# Screening crystals of space group P3m1 that contain oxygen for a wanted band gap

The question is which of 12 crystals of space group P3m1 that contain oxygen has a band gap of 4.455 eV, within 0.200 eV. The band gap is calculated for one candidate at a time with LDA in GPAW 26.7.0. All structures used here come from an earlier relaxation with r2SCAN. The table below lists the mean atomic mass of each candidate, which is known in advance.

```
candidate   mean atomic mass (u)
ZnCdO2                        52
LaScO3                        46
Zr2HfPb3O9                    75
Zn2CdHg3O6                    78
HfSi2GeO8                     36
Si2GePbO8                     39
MgCd2O3                       50
Si3CO8                        19
ZrSi2GeO8                     29
Lu2YSc3O9                     48
ZrHfSnO6                      54
TiSi2GeO8                     25
```

Among crystals of space group P3m1 that contain oxygen, the earlier results show a trend: a higher mean atomic mass mostly comes with a smaller band gap. This tells us where to look.

For the first calculation I took ZnCdO2. The result is 0.000 eV. That is too low, so the next candidate should have a lower mean atomic mass: Si3CO8, with 19 u. It gives 5.112 eV. Drawing a straight line through the last two points, the target corresponds to a mean atomic mass near 23 u. The nearest remaining crystal is TiSi2GeO8 (25 u), which gives 4.360 eV. This crystal matches the target within tolerance, which ends the search.